Biaxial strain in the (10-10) plane needed to reach a target volume per atom for Ti5Al2C3 (R-3m)

Sought here is the biaxial strain in the (10-10) plane that gives Ti5Al2C3 (R-3m) a volume per atom of 13.23 Å³ within 0.02 Å³. The values come from PET-MAD-S 1.6 in UPET 0.3.1. Sampling is restricted to -1, -0.5, 0, +0.5 and +1 %, with nothing in between.

With -1 % as the starting point, the value is 13.01 Å³.

It is known that stretching a crystal usually gives it more volume. With the current value too low, that points to 0 %, and the run there gives 13.22 Å³.

The target of 13.23 Å³ is met within the tolerance, and the search is complete after two runs.